The search covers 10 crystals of two elements, of which one with a minimum direct gap of 1.84 eV, to within 0.20 eV, is required. Each candidate is calculated individually with rev-vdW-DF2 in CP2K. The candidates, together with their mean nearest-neighbour distances from earlier calculations, are listed below.

| candidate | mean nearest-neighbour distance (Å) |
|---|---|
| Ta2O5 (Pmmn) | 1.907 |
| SrF2 (fluorite) | 2.523 |
| SiSn (wurtzite) | 2.631 |
| HfS2 (P6_3mc) | 2.543 |
| Si3N4 (I-43d) | 1.755 |
| CdSe (zinc blende) | 2.679 |
| AlSb (zinc blende) | 2.697 |
| CO2 (P6_422) | 1.406 |
| Sc2O3 (R-3c) | 2.066 |
| Si3Ge7 (R3m) | 2.441 |

Previous results for crystals of two elements indicate that the minimum direct gap is mostly smaller where the mean nearest-neighbour distance is larger. This relation informs the selection.

For Sc2O3, the first candidate, the calculation yields 4.26 eV.

To lower the result, the search moves to a larger mean nearest-neighbour distance, selecting HfS2 (2.543 Å). The value obtained is 1.92 eV.

Accordingly, this is the crystal that was looked for, and no further candidates need be examined.